You wanted to know what biaxial strain in the (001) plane brings the strain normal to the plane of SiO2 (P1) to -0.734 %, give or take 0.200 %. I ran PET-MAD-S 1.6 calculations in UPET 0.3.1 to find out. The set-up only allows runs at -2, -1, +1 and +2 %, so I can't check any intermediate values.

I started at -2 %, which gave 1.633 %. So far the value had come out too high. As a crystal that is stretched in a plane usually gets thinner across it, the sensible next step was -1 %, and that run gave 0.940 %.

Going by a straight line through the two most recent runs, the target should lie near +1.4 %. I used the nearest available setting, +1 %, which gave -0.863 %. That falls within the tolerance, so no further runs were needed.